### Candidates among crystals of space group P2_1/c for a required formation energy

Which of 10 crystals of space group P2_1/c has a formation energy of -0.9437 eV/atom, within 0.0700 eV/atom? The formation energy is calculated with PBEsol in VASP, one candidate at a time. Each candidate is listed with its mean atomic mass, which is known beforehand.

```
candidate	mean atomic mass (u)
TaNbO4	56
Sc2ZrPbO6	48
K2TeCl6	46
HfZn2SnO6	52
CsInS3	69
TaSN	76
SnSiO4	35
IrRuO4	60
Ge2O3	39
YCuSe2	78
```

The choice is guided by earlier results for crystals of space group P2_1/c, in which the formation energy is mostly higher where the mean atomic mass is higher.

Starting with K2TeCl6, the result is -1.3152 eV/atom. Since the result is too low, a higher mean atomic mass is required. The candidate HfZn2SnO6 (52 u) gives -2.1391 eV/atom. For HfZn2SnO6, the rule of thumb fails, as the result departs from the target. Other factors besides the mean atomic mass must play a part, and the search proceeds. As the value lies below the target, TaSN is selected, having a higher mean atomic mass of 76 u. It gives -0.9916 eV/atom. This is the crystal that was sought, and the search ends after three runs.